**Screening crystals that contain tungsten for a given volume per atom**

The aim is to find, among 10 crystals that contain tungsten, a crystal whose volume per atom is 13.43 Å³ within 0.20 Å³. Each candidate is calculated in turn with PET-OMat-S in UPET 0.3.1.

Already available for each candidate is its mean atomic mass, as follows.

| candidate | structure | mean atomic mass (u) |
|---|---|---|
| Hf3WO8 | Cmmm | 71 |
| MgW | Cmmm | 104 |
| Au5W3 | Im-3m | 192 |
| VW | P4/nmm | 117 |
| HfW | Cmmm | 181 |
| TaWMo2N4 | Amm2 | 77 |
| W5Mo3 | R32 | 151 |
| V4WMoO16 | C2 | 34 |
| ZrCuWO6 | P4_2nm | 48 |
| TaW4Mo3 | Cmmm | 151 |

Earlier results for crystals that contain tungsten show that those with a higher mean atomic mass mostly have a larger volume per atom, and this guides the choice.

The first candidate is Au5W3, and its volume per atom comes out as 17.16 Å³. Too high, so the search moves to a lower mean atomic mass. VW, at 117 u, gives 14.79 Å³. That lies above the target. Choosing a lower mean atomic mass leads to MgW, at 104 u, which gives 17.11 Å³. The result for MgW moved away from the target, against the rule of thumb, so mean atomic mass is not all that counts. The search goes on. Since the value is too high, V4WMoO16 follows, with its lower mean atomic mass of 34 u. The result is 13.48 Å³. This crystal meets the target within the tolerance, which ends the search.